The task is to find which of 12 crystals of the WC type has a mean nearest-neighbour distance of 2.296 Å, to within 0.020 Å. The mean nearest-neighbour distance is calculated for one candidate at a time with CHGNet 0.3.0 in the chgnet package.

For guidance, the mean atomic mass of each candidate, already known, is tabulated below.

```
candidate  mean atomic mass (u)
CuRh                       83.2
WP                        107.4
ZnIn                       90.1
LiIr                       99.6
CoCu                       61.2
LiPd                       56.7
TiCo                       53.4
MoC                        54.0
CrN                        33.0
WN                         98.9
NbC                        52.5
LiPt                      101.0
```

Past results for crystals of the WC type suggest that a higher mean atomic mass mostly means a larger mean nearest-neighbour distance, and this is used to guide the search.

CrN was calculated first and gives 2.018 Å.

Next comes CoCu, chosen for its higher mean atomic mass of 61.2 u because the last result was too low, and it yields 2.509 Å.

The straight line through the two latest results meets the target at a mean atomic mass of about 49.0 u. Among the remaining crystals NbC, with 52.5 u, is closest, and its result is 2.291 Å.

This is the crystal sought, and the search ends after three runs.